**Matching a prescribed mean nearest-neighbour distance within a set of crystals with the spinel structure**

Aim: a crystal among 8 crystals with the spinel structure with a mean nearest-neighbour distance of 1.92 Å, within 0.02 Å. Method: r2SCAN in VASP 6.6.1, one candidate at a time.

Known beforehand is the mean atomic mass of each candidate, as listed here:

```
candidate  mean atomic mass (u)
CaCo2Se4                     68
CoRh2O4                      47
ZnAl2Se4                     62
CaCo2S4                      41
Mg2GeO4                      26
Ni2CuS4                      44
In2CdO4                      58
CaCo2O4                      32
```

I guide the choice by a trend seen in earlier results for crystals with the spinel structure: those with a higher mean atomic mass mostly have a larger mean nearest-neighbour distance. Run 1: CaCo2Se4, with a mean nearest-neighbour distance of 2.49 Å. Too high. The next candidate has a lower mean atomic mass: CaCo2O4 (32 u). The result is 1.97 Å. The linear estimate points to a mean atomic mass of about 29 u. I take Mg2GeO4, whose mean atomic mass of 26 u is nearest among the remaining ones, and get 1.86 Å. I stopped the search after three runs. The results and the search rule point to a mean atomic mass between 26 u and 32 u for a crystal with a value near 1.92 Å, yet no candidate I have not yet computed lies in this interval. Of the crystals computed, CaCo2O4 came closest, with 1.97 Å.